# Screening crystals that contain germanium for a chosen minimum direct gap

We have 13 crystals that contain germanium, and we want the one whose minimum direct gap comes to 0.556 eV, give or take 0.100 eV. Each candidate gets its own r2SCAN calculation in VASP.

Each candidate's volume per atom is already known from earlier calculations, and the table collects them:

| candidate | structure | volume per atom (Å³) |
|---|---|---|
| Mg2CdGeO4 | Cm | 12.6 |
| Ge2Sn6Te2Se5S | Pm | 28.5 |
| Ge3SnTe2Se2 | C2/m | 25.9 |
| Ba2CdGe2O7 | P-42_1m | 17.4 |
| ZnCdGe4O10 | Amm2 | 11.3 |
| Ge4SnTe2Se3 | I4mm | 25.9 |
| Mg3Si2Ge2SnN8 | P1 | 11.8 |
| Ge3N4 | P6_3/m | 12.4 |
| Li4SiGeS6 | P1 | 19.8 |
| Si14GeC | P-4m2 | 18.7 |
| MgGeO3 | Pnma | 9.2 |
| Si3Ge2 | Imm2 | 21.1 |
| TiGeO3 | Amm2 | 12.2 |

Earlier results for crystals that contain germanium show that those with a larger volume per atom mostly have a smaller minimum direct gap, and we use this to guide the choice.

The first candidate is TiGeO3, which gives 2.514 eV. The result exceeds the target. The next choice, Si3Ge2, has a larger volume per atom of 21.1 Å³ and gives 0.591 eV. This result is close enough to 0.556 eV, which makes it the crystal we were after.